We look for the pressure at which MgZnSe2 (R3m) has a minimum optical phonon frequency of 51.0 cm⁻¹. A deviation of up to 0.7 cm⁻¹ is accepted. Each run is a PBEsol calculation with VASP. Only the settings 0, 1.5, 3, 4.5 and 6 GPa are available for runs.

Run 1 is at 3 GPa and gives 46.8 cm⁻¹. Too low so far. We do not yet know which way to move, so we test 6 GPa. This gives 35.4 cm⁻¹. The last two runs suggest, by a straight line, a setting of about 1.9 GPa. The closest we can use is 1.5 GPa. It gives 48.9 cm⁻¹. The direction was right, but the step was too small. The next run is at 0 GPa, and it gives 50.7 cm⁻¹. This matches 51.0 cm⁻¹ within the tolerance. No further runs are needed.